Target: volume per atom of 9.69 Å³ for Mg2ZnO3 (I4/mmm), within 0.01 Å³. Setting to vary: biaxial strain in the (001) plane. Calculations with PBE+D3(BJ) in VASP. We can compute at 0, +0.75, +1.5 and +2.25 % and at no other settings.

First calculation at 0 % gives 9.52 Å³.

The result is too low. From physics, stretching a crystal usually gives it more volume. So the search goes to +1.5 %. It gives 9.70 Å³. Close enough to 9.69 Å³. Search done after two runs.